Search over strain along [100] under uniaxial stress for a target volume per atom of HfTiSi2 (Pmc2_1)

I wanted to find the strain along [100] under uniaxial stress at which the volume per atom of HfTiSi2 (Pmc2_1) reaches 15.701 Å³, within 0.020 Å³, using PBEsol calculations in GPAW 26.7.0. My runs are restricted to a fixed set of settings, namely -2.4, -1.2, 0, +1.2 and +2.4 %.

I started at 0 % and obtained 15.769 Å³.

The last value was too high. Because stretching a crystal usually gives it more volume, I chose -1.2 % for the next run, and it gave 15.695 Å³.

The result lies within the tolerance of the target, so no further runs are needed.

I estimate by interpolation that exactly 15.701 Å³ is reached at about -1.10 %.